Goal: find the biaxial strain in the (010) plane at which the in-plane stress of WMo (Cmmm) reaches 3.7 GPa, within 0.7 GPa. We run PW91 calculations in GPAW 26.7.0. The setup allows runs at -1.5, -0.75, +0.75 and +1.5 % and at no other settings.

The run at -1.5 % gives -7.6 GPa. The value so far is too low. Since more stretching needs more tensile stress, the next run moves to +0.75 %, which gives 3.3 GPa. That is within the tolerance. The search takes two runs in total.